Which of 9 crystals of space group P-31m comes to a Young's modulus of 186.9 GPa, give or take 4.0 GPa? To find out, r2SCAN calculations in VASP are run for one candidate at a time.

The following table gives, for each candidate, the volume per atom obtained in earlier calculations.

| candidate | volume per atom (Å³) |
|---|---|
| SrPd2O6 | 13.9 |
| PbSb2O6 | 14.7 |
| SrNi2O6 | 12.2 |
| CdAs2O6 | 11.1 |
| CaAs2O6 | 11.5 |
| SrPt2O6 | 14.2 |
| Ta2N | 13.3 |
| SrAs2O6 | 12.5 |
| PbAs2O6 | 12.7 |

Among crystals of space group P-31m, a larger volume per atom has generally gone together with a lower Young's modulus in earlier results, which helps to decide which candidate to try.

The search opens with PbAs2O6, for which the result is 162.2 GPa.

Since the result lies below the target, the next candidate should have a smaller volume per atom. The crystal SrNi2O6, with 12.2 Å³, gives 103.2 GPa.

For SrNi2O6 the result departed from the target against expectation, showing that the volume per atom is only part of the picture. The search carries on from here. As the result is too low, the search moves to a smaller volume per atom and takes CdAs2O6 (11.1 Å³), which comes out at 183.8 GPa.

This result lies within the tolerance, and the crystal is the one sought.